Finding a crystal with a target band gap among crystals of three elements

Which of 14 crystals of three elements has a band gap of 1.20 eV, within 0.20 eV? To answer this, we run PBEsol+D3(BJ) calculations in VASP 6.6.1, one candidate at a time. For the geometry, we rely on a prior relaxation with r2SCAN.

We already know the mean atomic mass of all candidates, as the following table shows.

```json
[
  {"candidate": "RbBrO3", "structure": "R3m", "mean atomic mass (u)": 43},
  {"candidate": "SrGeO3", "structure": "cubic perovskite", "mean atomic mass (u)": 42},
  {"candidate": "CsBrO3", "structure": "R3m", "mean atomic mass (u)": 52},
  {"candidate": "Al2GaAs3", "structure": "P3m1", "mean atomic mass (u)": 58},
  {"candidate": "AlBN2", "structure": "R3m", "mean atomic mass (u)": 16},
  {"candidate": "AgAuF4", "structure": "I4/mcm", "mean atomic mass (u)": 63},
  {"candidate": "NaMgF3", "structure": "Pnma", "mean atomic mass (u)": 21},
  {"candidate": "Al4GaAs5", "structure": "Cm", "mean atomic mass (u)": 55},
  {"candidate": "SrCu2Sb2", "structure": "P4/nmm", "mean atomic mass (u)": 92},
  {"candidate": "La2SO2", "structure": "P-3m1", "mean atomic mass (u)": 68},
  {"candidate": "Cu3AsSe4", "structure": "I-42m", "mean atomic mass (u)": 73},
  {"candidate": "Ga7As6P", "structure": "R3", "mean atomic mass (u)": 69},
  {"candidate": "NaBiTe2", "structure": "I4_1/amd", "mean atomic mass (u)": 122},
  {"candidate": "MgHgO2", "structure": "Pmmn", "mean atomic mass (u)": 64}
]
```

To choose the next candidate, I rely on earlier results for crystals of three elements: those with a higher mean atomic mass mostly have a smaller band gap.

For the first candidate, Ga7As6P, we obtain 0.59 eV. Since the last value is too low, the next candidate is AgAuF4, with a lower mean atomic mass of 63 u. We obtain 0.85 eV. Because the result is too low, we move to a lower mean atomic mass and choose Al2GaAs3 (58 u). Its result is 1.07 eV. That is close enough to 1.20 eV, and the search ends with this crystal.